The question is which of 9 crystals of four elements has a Young's modulus of 334.8 GPa, within 10.0 GPa. The Young's modulus is calculated for one candidate at a time with PET-OMat-S in UPET.

Values of volume per atom, known for each candidate from previous calculations, are summarised in the following table.

```
candidate           volume per atom (Å³)
ZrTi2CrN4 (P2/m)                   10.09
NbV5CoRh (Pmm2)                    13.79
Al2AgAsSe2 (I-4m2)                 24.77
NbCrWSi6 (I4mm)                    13.51
Zn2SiSnN4 (Pc)                     12.17
MgTiSb2S6 (R3)                     22.75
TiTaNbN3 (P-62m)                   11.21
CuGeTeS (R3m)                      19.99
LiYAlSi2 (Imm2)                    19.19
```

Previous calculations on crystals of four elements mostly show a lower Young's modulus for those with a larger volume per atom. The search was guided accordingly.

1. For LiYAlSi2, the first candidate, a Young's modulus of 78.0 GPa is calculated.
2. With the result below the target, ZrTi2CrN4 is calculated next, as its volume per atom of 10.09 Å³ is smaller. This yields 341.6 GPa.

This crystal is therefore the one that was sought, and the search ends after two runs.